Using SIESTA 5.4.2 with optB88-vdW, the minimum direct gap is calculated for candidates from 10 crystals that contain hafnium, one at a time, until one reaches 1.42 eV within 0.04 eV. The candidates and their volume per atom, as obtained in earlier calculations, are tabulated below.

| candidate | structure | volume per atom (Å³) |
|---|---|---|
| HfBrN | Pmmn | 21.25 |
| HfS2 | P6_3mc | 22.42 |
| Sr2HfTiO6 | C2/m | 12.99 |
| HfTiO4 | C2 | 12.97 |
| ZrHfTi2O8 | I-4 | 10.88 |
| Sr2HfSnO6 | P4/mmm | 14.06 |
| HfSe2 | CdI2 type | 25.61 |
| HfTiPb2O6 | Pmm2 | 13.74 |
| HfNCl | R-3m | 17.18 |
| Rb2Hf2O5 | P4/mmm | 16.60 |

Among crystals that contain hafnium, a larger volume per atom has mostly gone with a smaller minimum direct gap in earlier results. This trend is used to choose which candidate to try.

First to be calculated is ZrHfTi2O8, with a minimum direct gap of 3.25 eV. The result lies above the target. The next choice, HfSe2, has a larger volume per atom of 25.61 Å³ and gives 1.41 eV. This meets the target of 1.42 eV to within tolerance, and the search among the crystals ends.